At what biaxial strain in the (100) plane does the mean nearest-neighbour distance of Ba2ZrSnO6 (P4/mmm) reach 2.2630 Å, to within 0.0020 Å? Calculations with PBEsol in VASP 6.6.1 answer the question. Only certain settings are open to the calculations here, namely -1.5, 0, +1.5 and +3 %.

The opening run is made at 0 % and returns 2.2434 Å.

At this point the value is too low. It is well established that stretching a crystal usually moves its atoms apart, so +1.5 % is the sensible next step. It gives 2.2546 Å.

Drawing a straight line through the two most recent results puts the target near +2.6 %. We run at +3 %, the closest setting on offer, and get 2.2633 Å.

The result is within the tolerance, so the search finishes after three runs.